This entry searches 8 crystals of the WC type for one whose mean nearest-neighbour distance is 2.7033 Å to within 0.0100 Å. Candidates are calculated one after another with PET-MAD-S 1.6, using UPET. The candidates are listed below together with their known mean atomic mass.

| candidate | mean atomic mass (u) |
|---|---|
| TiCu | 56 |
| AuRu | 149 |
| NbAs | 84 |
| NbN | 53 |
| GaP | 50 |
| MoP | 63 |
| NbP | 62 |
| YZr | 90 |

The choice is guided by earlier results for crystals of the WC type, in which the mean atomic mass and the mean nearest-neighbour distance mostly rise together.

First to be calculated is AuRu, which comes out at 2.7857 Å.

As the result is too high, the search moves to a lower mean atomic mass and takes YZr (90 u), which comes out at 3.3353 Å.

The rule of thumb fails for YZr, whose result lies further from the target than before. Evidently the mean atomic mass is not the only factor, and the search proceeds. To bring the result down, a crystal with a lower mean atomic mass is needed, and GaP, with a mean atomic mass of 50 u, gives 2.5938 Å.

Following a straight line through the last two results, the target should lie at a mean atomic mass of about 56 u. The nearest candidate still available is TiCu, with 56 u, and it gives 2.6978 Å.

This result lies within the tolerance, and the crystal is the one sought.